For Zn6Cd2SeS7 (P3m1), the biaxial strain in the (0001) plane is sought at which the mean nearest-neighbour distance equals 2.3569 Å within a tolerance of 0.0007 Å. The calculations are done with PBEsol in Quantum ESPRESSO 7.5. A run may be performed at each of the settings -1.6, -0.8, 0, +0.8 and +1.6 %, but at no other setting.

The first run, at 0 %, gives 2.3509 Å. The current value is too low. It is known that stretching a crystal usually moves its atoms apart, so the search continues with +1.6 %, which yields 2.3588 Å. Since the results at 0 % and +1.6 % enclose the target, +0.8 % is chosen next, between the two. The result is 2.3553 Å. No available setting meets the target of 2.3569 Å. The neighbouring settings +0.8 % and +1.6 % bracket it, yet both results fall outside the tolerance. The nearest is +0.8 %, at 2.3553 Å, and linear interpolation between the two places the target at about +1.17 %.